## Crystals that contain calcium screened for a target minimum direct gap

Which of 10 crystals that contain calcium has a minimum direct gap of 1.0 eV, within 0.1 eV? We calculate the minimum direct gap for one candidate at a time. Each run uses PBE in GPAW. We start from known values. The table shows the formation energy of each candidate, taken from earlier calculations.

```
candidate  structure  formation energy (eV/atom)
CaMg2Bi2       P-3m1                       -0.56
Ca2FeH6        Fm-3m                       -0.53
BaCaYNbO6      F-43m                       -3.00
CaTiS3          P4mm                       -1.45
CaCdCo4O8      F-43m                       -1.28
CaSc2SnO6        R-3                       -2.81
Ca3PbF8         Cmmm                       -3.50
CaCuF3          P2/m                       -2.64
Na3CaYSe4      P-43m                       -1.28
Ca2SbF          R-3m                       -1.74
```

We know something about crystals that contain calcium from earlier results. When their formation energy rises, their minimum direct gap mostly falls. So a candidate with a higher formation energy likely has a smaller minimum direct gap.

The first calculation is for CaCuF3. It gives 2.5 eV.

The last result is too high. We therefore try CaTiS3, whose formation energy of -1.45 eV/atom is higher. This gives 0.7 eV.

By a straight line through the last two results, we need a formation energy of about -1.65 eV/atom. Ca2SbF has -1.74 eV/atom, the nearest value left. Its result is 0.9 eV.

This crystal meets the tolerance. The search ends after three runs.